**Pressure as a handle on the lattice parameter c of Zr2HfO6 (P-3m1)**

Using PBE in the unnamed plane-wave code, we vary the pressure for Zr2HfO6 (P-3m1) until its lattice parameter c comes to 8.7627 Å, within 0.0060 Å. Keep in mind that runs can be done only at 0, 2.5, 5, 7.5 and 10 GPa.

We start at 0 GPa and obtain 8.8514 Å. Because pressure usually shortens the lattice parameters, a value that is too high calls for 5 GPa next. This run gives 8.7923 Å.

A straight line through the two latest results hits the target at about 7.5 GPa. The closest setting is 7.5 GPa, with a result of 8.7648 Å. The result lies within the tolerance, and the search is done after three runs.